Calculations with SevenNet-0 in SevenNet, made for one candidate at a time, are used to identify which of 12 crystals that contain chromium has a transverse speed of sound of 3.491 km/s, within 0.080 km/s.

The following table lists the mean nearest-neighbour distance of each candidate, known from earlier calculations.

| candidate | structure | mean nearest-neighbour distance (Å) |
|---|---|---|
| ZnCrGaFe | P4mm | 2.5274 |
| TiCrN2 | P4/mmm | 2.1018 |
| YCrO3 | R3c | 2.0479 |
| Hf2Nb2CrN5 | R3m | 2.1847 |
| CrHO2 | Pnma | 1.4019 |
| NaCrTe2 | R-3m | 2.8999 |
| Cr3Pt2W3 | R32 | 2.5042 |
| Cr3GaN | Pm-3m | 2.0718 |
| Ta2CrC3 | Immm | 2.1757 |
| CrMoN2 | P3m1 | 2.0643 |
| CrMoN2 | Pmm2 | 2.0741 |
| SrCaCr2O4 | I4/mmm | 2.1754 |

For crystals that contain chromium, earlier results indicate that the transverse speed of sound is mostly lower where the mean nearest-neighbour distance is larger. This trend guides the choice. The search starts with Ta2CrC3, whose transverse speed of sound is found to be 3.161 km/s. A smaller mean nearest-neighbour distance is needed after this low result, and YCrO3, at 2.0479 Å, is calculated next, giving 3.451 km/s. Since its value falls within the tolerance, this crystal is the one sought.